Among 13 crystals that contain niobium, one with a minimum direct gap of 1.213 eV (tolerance 0.060 eV) is sought. Each candidate is calculated in turn at the PBEsol level in SIESTA 5.4.2. Values of mean nearest-neighbour distance for each candidate, from earlier calculations, are listed below.

| candidate | structure | mean nearest-neighbour distance (Å) |
|---|---|---|
| NaNbO3 | Amm2 | 2.037 |
| ScNbGe2O6 | Amm2 | 1.933 |
| NbAlPb2O6 | P4/mmm | 2.088 |
| Na3TaNb2O9 | Cm | 2.043 |
| NbVWO8 | Cm | 1.794 |
| K2TaNbO6 | P4/mmm | 2.158 |
| ScNbCo2Sb2 | R3m | 2.524 |
| KNaTaNbO6 | Pmmm | 2.145 |
| NaNbO3 | P4mm | 2.050 |
| NaNbSe2 | P6_3/mmc | 2.700 |
| Li6NbAsO8 | P2 | 1.943 |
| Nb2O5 | P2/m | 1.928 |
| Na3NbO8 | I-42m | 1.759 |

For crystals that contain niobium, earlier results indicate that a larger mean nearest-neighbour distance mostly goes with a smaller minimum direct gap. The next candidate is chosen on this basis. Starting with K2TaNbO6, the result is 1.847 eV. The result exceeds the target. The next candidate has a larger mean nearest-neighbour distance: ScNbCo2Sb2 (2.524 Å), which gives 1.211 eV. This is the required crystal. The search is complete after two runs.